Which of these 11 films with (111) faces has a surface energy of 2.130 J/m², give or take 0.090 J/m²? We work through them one by one with PET-OMAD-S runs in UPET 0.3.1. The table below gives the mean nearest-neighbour distance of each candidate, taken from earlier calculations.

```
candidate   crystal structure    film  mean nearest-neighbour distance (Å)
Mg3Sn(111)         Cu3Au type   5.1 Å                                3.107
In2Pt(111)       antifluorite  11.0 Å                                2.743
Ag(111)                   fcc  21.1 Å                                2.858
V(111)                    bcc   7.7 Å                                2.374
Au3Pd(111)         Cu3Au type   7.1 Å                                2.818
Mo(111)                   bcc   4.6 Å                                2.451
TaRu3(111)         Cu3Au type   6.7 Å                                2.661
PtSn2(111)           fluorite   7.6 Å                                2.761
Al(111)                   fcc   6.9 Å                                2.831
HfAl3(111)         Cu3Au type   7.0 Å                                2.815
Rh2P(111)        antifluorite  15.8 Å                                2.362
```

Earlier results for films with (111) faces show that those with a larger mean nearest-neighbour distance mostly have a lower surface energy, which helps pick the next candidate. First candidate: Mo(111), with a surface energy of 3.280 J/m². The last result is above the target, so the search moves to a larger mean nearest-neighbour distance. In2Pt(111), with 2.743 Å, gives 0.827 J/m². A straight line through the last two results puts the target at a mean nearest-neighbour distance of about 2.588 Å. Of those left, TaRu3(111) (2.661 Å) is closest, and it gives 2.586 J/m². Wrapping up the search here. None of the candidates we haven't tried has a mean nearest-neighbour distance between 2.661 Å and 2.743 Å, which is where the results so far and the guiding rule say the wanted crystal should be. TaRu3(111) came closest with 2.586 J/m².